## Isotropic strain needed for a given pressure in Li2S (antifluorite)

At which isotropic strain does the pressure of Li2S (antifluorite) reach 2.1 GPa, within 0.4 GPa? Calculations with PBEsol in the unnamed plane-wave code answer this. Calculations can be done for -3, -2.5, -2, -0.5, +0.5, +1, +1.5, +2.5 and +3 % and for no other setting.

First run: at −2 %, the value is 2.9 GPa.

The value so far is too high. We know that compressing the lattice raises the pressure. This points to +0.5 % as the next setting. It gives −0.6 GPa.

The target lies between the results at −2 % and +0.5 %. The next run is at −0.5 %, between the two. It gives 0.7 GPa.

The target of 2.1 GPa lies between the results for −2 % and −0.5 %. Neither result is within the tolerance. The closer one is −2 %, with 2.9 GPa. A straight line between the two results reaches the target at about −1.45 %.